In this exercise we look for the pressure at which Sr2ZrTiO6 (Amm2) has a lattice parameter a of 7.9385 Å, within 0.0040 Å. The calculations are done with PBEsol in VASP. Only the settings 0, 2, 4 and 6 GPa are open to calculation, so the search proceeds over this list alone.

Starting at 2 GPa, we find 7.9154 Å.

At this stage the value is too low. It is known that pressure usually shortens the lattice parameters, and so the setting 0 GPa should bring the value closer to the target. The run gives 7.9412 Å. This falls within the tolerance, and with it the search ends after two runs in all.